Finding a crystal with a set change in volume per atom among point defects in crystals that contain titanium

Which of 8 point defects in crystals that contain titanium reaches a change in volume per atom of 15.3 %? A deviation of up to 0.1 % is accepted. The candidates are calculated one after the other, using r2SCAN+D3(BJ)-ATM in the unnamed code. Input data: the distance to the site's neighbours of each candidate, from earlier calculations.

```
candidate  crystal structure                      defect  mean distance to neighbours (Å)
ZrHf2TiO8              P-42m  Ta-doped, cell of 48 atoms                            2.177
SrTiO3                I4/mcm  Mg-doped, cell of 40 atoms                            2.027
Ti2N                I4_1/amd                       25% V                            1.992
ZrTiSe2S2               P3m1  Br-doped, cell of 24 atoms                            2.715
Ti2Pd                 I4/mmm                    11.1% Pt                            2.720
Ti3IrSi4                  Pm                      25% Bi                            2.917
TiSn3O8                 C222                    16.7% Sb                            2.048
TiN                rock salt  Si-doped, cell of 54 atoms                            1.944
```

Among point defects in crystals that contain titanium, a larger distance to the site's neighbours mostly goes with a larger change in volume per atom. Earlier results show this. The search uses it as a guide.

The search starts with Ti2Pd with 11.1% Pt. The calculated change in volume per atom is -0.1 %. Since the value is too low, Ti3IrSi4 with 25% Bi follows. Its distance to the site's neighbours of 2.917 Å is larger. The calculation gives 15.3 %. This crystal is the one sought. The search ends after two runs.